Using PBE in VASP 6.6.1, we searched for the thickness of a film with (11-20) faces giving an electron affinity of 2.41 eV for LiAlO2 (R-3m), to within 0.01 eV. The search was limited to the settings for which runs were possible, namely 5.6, 7, 8.4 and 9.8 Å.

Starting at 9.8 Å, we obtained 2.30 eV. Because the first run, at an extreme setting, already gave a value that was too low, the search could only move in one direction. 8.4 Å came next and gave 2.34 eV. The change was in the right direction but too small, so we went on to 7 Å, which gave 2.41 eV. The value was within the tolerance, which ended the search.